Calculations with PBEsol, run in CP2K 2026.2, are made one candidate at a time to find which of 11 crystals that contain cobalt reaches a density of states near the Fermi level of 0.342 states/eV per atom, within 0.040 states/eV per atom.

Earlier calculations give the mean nearest-neighbour distance for every candidate, as shown in the table.

| candidate | mean nearest-neighbour distance (Å) |
|---|---|
| CoNiSi4 (R-3m) | 2.2953 |
| FeCoB2 (Amm2) | 1.9576 |
| CoPd (R-3m) | 2.6154 |
| CoPtSiGe (P2_1) | 2.3563 |
| Co2PtSi6 (P-3m1) | 2.2983 |
| CoPd3Si4 (P4mm) | 2.4067 |
| CoMoSi (half-Heusler) | 2.3855 |
| TaCo (CsCl type) | 2.6357 |
| YCoIr4 (Cmmm) | 2.5683 |
| Co3RuSi4 (R3) | 2.3088 |
| Ti3CoPd2Ge3 (Amm2) | 2.4798 |

Earlier results indicate that, for crystals that contain cobalt, the density of states near the Fermi level is mostly higher where the mean nearest-neighbour distance is larger. The choice of candidates follows this pattern. The search begins with Co3RuSi4. Its density of states near the Fermi level is 0.577 states/eV per atom. The result lies above the target. The next candidate therefore has a smaller mean nearest-neighbour distance: CoNiSi4, at 2.2953 Å, which gives 0.177 states/eV per atom. Since the value is too low, we turn to Co2PtSi6, with a larger mean nearest-neighbour distance of 2.2983 Å. The result is 0.244 states/eV per atom. No match was found. The expected mean nearest-neighbour distance lies between 2.2983 Å and 2.3088 Å, based on the results collected and on the rule that steered the search. None of the candidates not yet tried falls inside this interval. The one that came closest was Co2PtSi6, with 0.244 states/eV per atom.